Which of 12 crystals that contain palladium has a maximum instantaneous d-shell moment of 1.939 μB, to within 0.100 μB? Each candidate is calculated in turn with PBEsol+DMFT in w2dynamics. These calculations start from structures that had already been relaxed with PBEsol. The calculations assume a paramagnet at 600 K.

The maximum lasting d-shell moment of each candidate, known from earlier calculations, is listed below.

\begin{tabular}{lrr}
\hline
candidate & structure & max. lasting moment of a d shell (μB) \\
\hline
HgPdS2 & P3m1 & 0.1 \\
Co6NiPd & Pmm2 & 0.9 \\
CoPd & R-3m & 1.9 \\
Co6CuPd & Pmm2 & 0.9 \\
Co3Pd2 & P-3m1 & 1.2 \\
FeNi2Pd & P4/mmm & 2.7 \\
PdSe2 & Pa-3 & 0.1 \\
Ti2MnAl2FePd2 & P-4m2 & 0.7 \\
Mn2PdPt & Pmmm & 3.9 \\
HfAlPd2 & I4/mmm & 0.0 \\
CrPdPt2 & P4/mmm & 3.5 \\
MnInPd2 & Heusler & 4.0 \\
\hline
\end{tabular}

Earlier results for crystals that contain palladium show that those with a larger maximum lasting d-shell moment mostly have a larger maximum instantaneous d-shell moment, which guides the choice of candidate.

1. The first calculation, for Co3Pd2, gives a maximum instantaneous d-shell moment of 1.775 μB.
2. Too low, so CoPd is chosen next for its larger maximum lasting d-shell moment of 1.9 μB. Its result is 1.954 μB.

The search is complete after two runs, as this is the crystal sought.